The search described below seeks the biaxial strain in the (100) plane at which TiO2 (Pbca) has a mean nearest-neighbour distance of 1.928 Å, within 0.002 Å, with every run done with rigid-ion Morse in LAMMPS 22 Jul 2025. Runs are available at -1.5, 0, +1.5 and +3 % and at no other settings, which means the setting in question can only be one of these.

The first run, at +3 %, gives 1.931 Å.

It is known that stretching a crystal usually moves its atoms apart. With the current value too high, this pointed the search toward +1.5 %, and the run there gave 1.927 Å.

The result is within the tolerance of the target, which concludes the search.